## Finding a crystal with a set band gap among crystals of space group Pnma

Which of these 9 crystals of space group Pnma has a band gap of 5.03 eV, within 0.20 eV? To answer that, the candidates were calculated one at a time with PBE in SIESTA 5.4.2. Before these calculations, the structures were relaxed with PBEsol, which is a different method from the one used for the values here. For each candidate, the mean atomic mass is already known, as listed below.

```json
[
  {"candidate": "GaAu", "mean atomic mass (u)": 133},
  {"candidate": "Ru2Si", "mean atomic mass (u)": 77},
  {"candidate": "NaMgF3", "mean atomic mass (u)": 21},
  {"candidate": "MoGe2", "mean atomic mass (u)": 80},
  {"candidate": "NiSi", "mean atomic mass (u)": 43},
  {"candidate": "Ta2PbO6", "mean atomic mass (u)": 74},
  {"candidate": "La2TiO5", "mean atomic mass (u)": 51},
  {"candidate": "Al2SiO5", "mean atomic mass (u)": 20},
  {"candidate": "CaHfS3", "mean atomic mass (u)": 63}
]
```

For crystals of space group Pnma, earlier results suggest a trend: the mean atomic mass and the band gap tend to move in opposite directions, so those with a higher mean atomic mass mostly have a smaller band gap. This guides which one to pick.

The first candidate is GaAu, and its band gap comes out at 0.00 eV. The result is below the target. I therefore moved to a crystal with a lower mean atomic mass, namely CaHfS3 (63 u), which gives 0.51 eV. Since the value falls short, the next candidate is Al2SiO5, whose mean atomic mass of 20 u is lower. The result is 5.09 eV. That is close enough to 5.03 eV, so the search stops with this crystal.